The strain along [0001] under uniaxial stress is sought at which Pb2SeS (R-3m) has a volume per atom of 28.648 Å³, to within 0.030 Å³. The volume per atom is calculated with PBE using GPAW 26.7.0. Runs can be performed at 0, +1.5, +3 and +4.5 %, and at no other setting.

A first calculation at 0 % gives 28.422 Å³. It is known that stretching a crystal usually gives it more volume. As the value was too low, the search moved to +3 %, and the result was 28.713 Å³. Since the results at 0 % and +3 % bracket the target, a run is made at +1.5 %, which lies between them. It gives 28.566 Å³. Neither +1.5 % nor +3 % gives a result within the tolerance of the target value, although the target of 28.648 Å³ lies between their results and no setting lies between them. The best available result is 28.713 Å³, at +3 %. By linear interpolation, the target would be reached near +2.3 %.